Searching among crystals that contain mercury for a target band gap

Which of 11 crystals that contain mercury has a band gap of 0.45 eV, within 0.06 eV, is settled here by calculating the candidates one after another with r2SCAN in Quantum ESPRESSO. Prior to the calculations reported here, each structure was relaxed with PBEsol. The following table gives the known mean atomic mass of every candidate.

```json
[
  {"candidate": "CsHgF3", "structure": "cubic perovskite", "mean atomic mass (u)": 78},
  {"candidate": "Zr3Nb3Hg2", "structure": "R32", "mean atomic mass (u)": 119},
  {"candidate": "MgZnHgS3", "structure": "P3m1", "mean atomic mass (u)": 64},
  {"candidate": "HgSiCS", "structure": "P3m1", "mean atomic mass (u)": 68},
  {"candidate": "MgHg3S4", "structure": "Pm", "mean atomic mass (u)": 94},
  {"candidate": "MgZnCdHgS4", "structure": "P3", "mean atomic mass (u)": 66},
  {"candidate": "MgHg3O4", "structure": "Pm", "mean atomic mass (u)": 86},
  {"candidate": "BaSr2Ca3Hg4", "structure": "Pm", "mean atomic mass (u)": 124},
  {"candidate": "K2Hg7", "structure": "P-3m1", "mean atomic mass (u)": 165},
  {"candidate": "Nb3Hg", "structure": "Pm-3n", "mean atomic mass (u)": 120},
  {"candidate": "Rb2HgF4", "structure": "I4/mmm", "mean atomic mass (u)": 64}
]
```

As earlier results for crystals that contain mercury show, those with a higher mean atomic mass tend to have a smaller band gap, which serves as a guide in choosing candidates.

1. A first calculation for MgZnHgS3 yields 1.21 eV.
2. With the value too high, MgHg3S4 follows, having a higher mean atomic mass of 94 u. It gives 0.50 eV.

With this result inside the tolerance, the search among crystals ends after two runs.